Among 9 crystals that contain nitrogen, one with an effective electron mass of 0.463 mₑ is sought. The tolerance is 0.020 mₑ. Candidates are calculated one after another with PBEsol in Quantum ESPRESSO.

The following table gives the band gap of each candidate. The values come from earlier calculations.

```
candidate   structure  band gap (eV)
YScIn2N4           Cm            1.2
In2BN3           P3m1            0.3
Si2GeN4           R3m            2.5
GaBPN            P3m1            0.4
Al4InN5          R-3m            2.8
Ga3AlN4          Amm2            2.2
Zr3Si3N8           C2            1.5
GaH3NF3          Aem2            5.4
AlGa2In2N5       Imm2            0.9
```

For crystals that contain nitrogen, earlier results link band gap and effective electron mass. A higher value of one mostly comes with a higher value of the other. The choice of candidates follows this.

1. The first candidate is Ga3AlN4. Its effective electron mass comes out as 0.197 mₑ.
2. Too low a value calls for a larger band gap. The next candidate is Al4InN5, at 2.8 eV. The result is 0.464 mₑ.

The result matches the target of 0.463 mₑ within the tolerance. The search ends with this crystal.